# Lattice parameter a of HfPbSO2 (P4/mmm) as a function of pressure

Target: a lattice parameter a of 4.041 Å for HfPbSO2 (P4/mmm), within 0.004 Å. Setting varied: pressure. Method: PBEsol in CP2K. The data set covers 0, 3, 6, 9 and 12 GPa and no other settings.

At 9 GPa, the first run gives 4.020 Å. The value so far is too low. Since pressure usually shortens the lattice parameters, the next run uses 3 GPa. It gives 4.060 Å. A linear estimate places the target at about 5.8 GPa. So the next run is at 6 GPa, which gives 4.040 Å. The target is met at 6 GPa, with 4.040 Å, after three runs.